### The biaxial strain in the (001) plane at which BiSb3Te6 (Cm) reaches a given strain normal to the plane

The task here is to find the biaxial strain in the (001) plane at which the strain normal to the plane of BiSb3Te6 (Cm) comes to 1.506 %, within 0.300 %. We answer it by calculation with PBE+D3(BJ) in VASP. Calculations are available only at the following settings: -2, -1, +1 and +2 %.

At -2 %, the starting point, the result is 2.834 %. The value so far is too high. Since a crystal that is stretched in a plane usually gets thinner across it, the next setting lies on the side that corrects this, and it is +1 %. It gives -1.288 %. Drawing a straight line through the last two results, we expect the target at about -1.0 %. The closest setting we can use is -1 %. It gives 1.391 %. The target of 1.506 % is thus met within the tolerance, and the search ends.

The following table summarizes the runs just described, listed in the order in which they were made.

```
strain (%)  normal strain (%)
-2                      2.834
1                      -1.288
-1                      1.391
```